This memo tracks a search on NdNi3C (Pm-3m). The pressure is varied until the density is 8.938 g/cm³ within 0.010 g/cm³. All runs use PBEsol in VASP. Runs are possible at 0, 1.5, 3, 4.5 and 6 GPa only.

First run, at 3 GPa: 9.006 g/cm³. The value so far is too high. Since pressure raises the density, the next setting is 0 GPa. It gives 8.853 g/cm³. The last two points, joined by a straight line, hit the target near 1.7 GPa. Next run: 1.5 GPa. Result: 8.931 g/cm³. The result is close enough to 8.938 g/cm³. The search ends here, after three runs.